**Searching point defects in crystals that contain nitrogen for a chosen defect formation energy**

Out of 11 point defects in crystals that contain nitrogen, one with a defect formation energy of 6.5 eV is sought, within 0.3 eV. Each candidate is calculated in turn with PBEsol in the unnamed code. Earlier calculations give the outward shift of the neighbours for each candidate, as listed below.

```
candidate,crystal structure,defect,mean outward shift of neighbours (Å)
Sc2GaIn2N5,R3m,"Ga-on-In antisite (site 2 of 2), cell of 30 atoms",-0.097
NiCN2,Cmcm,"C-on-N antisite, cell of 32 atoms",0.020
HfTi2CN2,Imm2,"Ti vacancy (site 2 of 2), cell of 29 atoms",0.106
HfMoCN,P3m1,"Hf vacancy, cell of 35 atoms",0.083
ZrTa2Nb3N6,Cm,"N vacancy (next to 5 Nb and 1 Zr), cell of 35 atoms",0.002
ScInN2,P3m1,"Sc vacancy, −2% biaxial strain in the (0001) plane, cell of 35 atoms",0.246
Sc2Al2InN5,R3m,"Al vacancy (site 1 of 2), cell of 39 atoms",0.113
Ti5NbN6,C2/m,"Nb-on-Ti antisite (site 1 of 3), cell of 36 atoms",0.044
ZrHf2Si3N8,P1,"N vacancy (site 8 of 8), cell of 27 atoms",-0.085
Ta3Nb5N8,Pm,"N vacancy (site 3 of 4), cell of 31 atoms",-0.005
Al2GaInN4,Pmm2,"Ga vacancy, cell of 31 atoms",0.184
```

For point defects in crystals that contain nitrogen, earlier results show that the defect formation energy is mostly higher where the outward shift of the neighbours is larger. This helps in choosing which candidate to try.

First comes the Sc vacancy in ScInN2, with a defect formation energy of 10.3 eV. That is too high, so the next candidate has a smaller outward shift of the neighbours: the Al vacancy in Sc2Al2InN5, with 0.113 Å. It gives 7.8 eV. The last two results, on a straight line, point to an outward shift of the neighbours of about 0.044 Å. Among those left, the Nb-on-Ti antisite in Ti5NbN6 is closest with 0.044 Å. Its result is 1.5 eV. Joining the last two results by a straight line suggests an outward shift of the neighbours of about 0.099 Å. The Ti vacancy in HfTi2CN2, at 0.106 Å, is the nearest remaining candidate and gives 4.8 eV. The search ends without a match. Based on the results so far and the rule that guided the search, the wanted crystal should have an outward shift of the neighbours between 0.106 Å and 0.113 Å. None of the untried candidates falls in that range. The closest result was that of the Al vacancy in Sc2Al2InN5, at 7.8 eV.